Finding the pressure that gives SnBiSbS4 (I-4m2) a wanted mean nearest-neighbour distance

We want to find the pressure at which SnBiSbS4 (I-4m2) attains a mean nearest-neighbour distance of 2.748 Å, to within 0.002 Å. This is done with a series of calculations using PET-OMAD-S in UPET. The settings available for the runs are limited to 0, 1, 2 and 3 GPa.

At 2 GPa, the initial run gives a value of 2.724 Å.

The result up to this point is too low. It is known that pressure usually brings the atoms closer together, so the setting has to be shifted accordingly, and with 0 GPa the calculation gives 2.747 Å.

The result is close enough to the target value of 2.748 Å to fall within the tolerance, and the search is complete after two runs.